Which of 11 crystals that contain phosphorus reaches a minimum direct gap of 2.5 eV within 0.1 eV? We answer this by calculating each candidate in turn with HSE06 in the unnamed code. The crystal structures stem from an earlier PBE+D3(BJ) relaxation.

The table lists the mean atomic mass of each candidate, which is already known.

```
candidate           mean atomic mass (u)
Ti2Cd2P3Cl3 (C2/m)                  52.0
Lu2PBrCl2 (P2/m)                    88.6
ZrPI (P3m1)                         83.0
B4PN3 (Pmm2)                        14.5
B4PN3 (P-6m2)                       14.5
Al4PN3 (P-6m2)                      22.6
Al2PBrCl2 (P2/m)                    39.3
Sc2PBrCl2 (P2/m)                    45.3
AlB3P2N2 (Pmm2)                     18.7
AlB3P4 (P-6m2)                      22.9
Zr2Cd2P3Cl3 (C2/m)                  60.7
```

Earlier work on crystals that contain phosphorus shows the minimum direct gap mostly rising together with the mean atomic mass, so candidates with a higher mean atomic mass are expected to have a larger minimum direct gap.

For Sc2PBrCl2, the first candidate, we obtain a minimum direct gap of 2.3 eV. Too low. The next candidate, Ti2Cd2P3Cl3, has a higher mean atomic mass (52.0 u) and yields 1.3 eV. The rule of thumb fails for Ti2Cd2P3Cl3, whose result moves away from the target, showing that the mean atomic mass does not settle everything. The search proceeds. Since the value lies below the target, we choose a higher mean atomic mass and calculate Lu2PBrCl2 (88.6 u), which gives 2.7 eV. From a linear estimate, the target lies at a mean atomic mass of about 83.4 u. Among the candidates left, ZrPI is closest with 83.0 u, giving 2.4 eV. This crystal meets 2.5 eV, and the search concludes.